# Finding the biaxial strain in the (001) plane that gives Hf2TiMoSi4 (Pm) a target mean nearest-neighbour distance

The task is to find the biaxial strain in the (001) plane that puts the mean nearest-neighbour distance of Hf2TiMoSi4 (Pm) at 2.526 Å, with a tolerance of 0.003 Å. We calculate with r2SCAN, using VASP. The available settings are -2, -1, 0, +1 and +2 %. There are no runs at any other setting.

Starting point: -2 %, which gives 2.472 Å. Current value: too low. The physics says that stretching a crystal usually moves its atoms apart, so the next setting is -1 %, and it yields 2.491 Å.

Draw a straight line through the last two points: it hits the target near +0.8 %. We take +1 %, the closest setting, and get 2.525 Å. At +1 % the result is 2.525 Å, within the tolerance. Done after three runs.